# Search over biaxial strain in the (001) plane for the volume per atom of Nb2Cr2CN (P4mm)

Question: at which biaxial strain in the (001) plane does the volume per atom of Nb2Cr2CN (P4mm) reach 11.167 Å³, within 0.020 Å³? The answer is obtained from r2SCAN calculations in VASP 6.6.1. Calculations are available only at -2.25, -1.5, -0.75 and 0 %.

The first run, at 0 %, gives 11.288 Å³.

The result is too high. The next setting, -0.75 %, was taken on the side indicated by the fact that stretching a crystal usually gives it more volume. It gave 11.172 Å³. The deviation from the target 11.167 Å³ is within the tolerance, so the search stops here.